Among 11 crystals that contain arsenic, I searched for one whose band gap equals 1.54 eV to within 0.06 eV, using MS2 calculations in GPAW 26.7.0, one candidate at a time. The structures used here are those obtained from an earlier relaxation with PBEsol.

I used the already known mean atomic masses of the candidates, collected in the following table.

```
candidate        structure  mean atomic mass (u)
CaMgAsI               Pmm2                 66.55
Ga6Sb5As              P3m1                 91.84
LiBeAs              P4/nmm                 30.29
InAs           zinc blende                 94.87
BaPd2As2            I4/mmm                100.00
BAs            zinc blende                 42.87
Nb6AlAs               Pm-3                 82.42
Al4SbAs2P               Cm                 51.31
AlGaIn3As2P3            Pm                 68.39
BaFe2AsP              I4mm                 70.98
Al2GaIn2As2P3           Pm                 59.61
```

Earlier results for crystals that contain arsenic show that those with a higher mean atomic mass mostly have a smaller band gap. I used this to guide the choice of the next candidate. The first candidate is InAs, whose band gap comes out as 0.00 eV. The value is below the target. Moving to a lower mean atomic mass, I calculated BAs, whose mean atomic mass is 42.87 u, and found 1.54 eV. That is within the tolerance of the target, and I stopped the search at this crystal.